Among 17 crystals that contain strontium we look for a crystal whose minimum direct gap is 1.690 eV to within 0.100 eV. Each candidate is calculated separately with PBEsol, using VASP 6.6.1.

Earlier calculations have already determined the formation energy of each candidate. These values are listed here.

| candidate | formation energy (eV/atom) |
|---|---|
| SrZrO3 (Imma) | -3.411 |
| Sr2H2BrCl (P4mm) | -1.567 |
| SrS (rock salt) | -2.190 |
| BaSr2Ti3O9 (P4/mmm) | -3.275 |
| Ba3SrBi2O9 (P-3m1) | -2.073 |
| SrLaTiAlO6 (F-43m) | -3.355 |
| BaSrZr2O6 (I-42m) | -3.393 |
| SrZr2SnO6 (P4/mmm) | -2.890 |
| BaSrHfPbO6 (P4_2/mmc) | -2.609 |
| BaSrO4 (Cmmm) | -1.991 |
| Sr3PN (Pm-3m) | -0.853 |
| SrAl2SnO6 (R32) | -2.569 |
| SrMnO3 (I4/mcm) | -2.389 |
| Sr2HfPbO6 (C2/m) | -2.659 |
| SrZrTiSnO6 (F-43m) | -2.849 |
| SrCaAsI (Pmm2) | -1.150 |
| BaSrZr2O6 (R3m) | -3.377 |

For crystals that contain strontium, earlier results suggest that a higher formation energy usually comes with a smaller minimum direct gap, so the choice follows that trend. The first candidate is BaSrZr2O6 (R3m). Its minimum direct gap comes out as 3.273 eV. The last value is too high. Choosing a higher formation energy leads to SrMnO3, with a formation energy of -2.389 eV/atom, which gives 0.434 eV. Linear estimate from the last two results: the target should lie at a formation energy near -2.826 eV/atom. The closest remaining candidate is SrZrTiSnO6, with -2.849 eV/atom. Its result is 2.488 eV. From a linear estimate, the target corresponds to a formation energy of roughly -2.670 eV/atom. We therefore calculate Sr2HfPbO6, whose formation energy of -2.659 eV/atom is nearest to this, and obtain 2.250 eV. The result is above the target. The next candidate should have a higher formation energy, and SrAl2SnO6 (formation energy -2.569 eV/atom) gives 0.730 eV. A candidate with a lower formation energy should bring the value up. The next one is BaSrHfPbO6, whose formation energy is -2.609 eV/atom, and it gives 1.726 eV. With a result this close to 1.690 eV, this crystal is the one looked for, and the search is complete.